Finding the strain along [100] under uniaxial stress that gives NiCu3 (I4/mmm) a target uniaxial stress

We want to find the strain along [100] under uniaxial stress that brings the uniaxial stress of NiCu3 (I4/mmm) to -0.88 GPa, give or take 0.20 GPa, using r2SCAN in VASP. Runs can be done at -2, -1, +1 and +2 %, but not at any setting in between or beyond.

The first run, at +1 %, gives 1.01 GPa. So far the value is too high. Since more stretching needs more tensile stress, the next setting to try is -1 %, which gives -0.92 GPa. This lies within the tolerance, and we stop here after two runs.